Volume per atom of BaYCuRuO5 (P4mm) as a function of biaxial strain in the (001) plane

This section determines the biaxial strain in the (001) plane for which the volume per atom of BaYCuRuO5 (P4mm) is 12.804 Å³ within 0.020 Å³. All runs use PBEsol in VASP. Runs are available at -0.8, 0, +0.8 and +1.6 % and at no intermediate or further settings.

A first run at 0 % results in 12.598 Å³. It is known that stretching a crystal usually gives it more volume. With the current value too low, this points to +0.8 % as the next setting. The run gave 12.703 Å³. A straight line through the last two runs reaches the target at about +1.57 %. The nearest available setting is +1.6 %, which gives 12.812 Å³. Since this is close enough to 12.804 Å³, the search is complete.

All runs described above are summarised in the following table in chronological order.

| strain (%) | volume per atom (Å³) |
|---|---|
| 0 | 12.598 |
| 0.8 | 12.703 |
| 1.6 | 12.812 |